**Adjusting share of Pd replaced by Cd to reach a target lattice parameter c for MgPd3 (I4/mmm)**

I want the share of Pd replaced by Cd that brings the lattice parameter c of MgPd3 (I4/mmm) to 15.211 Å, within 0.090 Å, and I find it through PET-OMat-S calculations in UPET 0.3.1. The workflow only runs at a fixed set of settings, so I can choose among 0, 4.17, 8.33 and 16.67 % and no other values.

At 0 %, the first calculation yields 15.805 Å. Because the first run, at the end of the range, gave a value that was too high, I could only move in one direction. I chose 4.17 % and obtained 15.397 Å.

Moving the same way again, I run at 16.67 %, since the last step did not go far enough. The result is 14.371 Å. A straight line through the last two runs reaches the target at about 6.4 %. The nearest available setting is 8.33 %, which gives 14.933 Å. Neither 4.17 % nor 8.33 % is close enough, although the target of 15.211 Å lies between their results and no setting sits between them. The better of the two is 4.17 % at 15.397 Å. Drawing a straight line between the two results, I estimate about 5.8 %.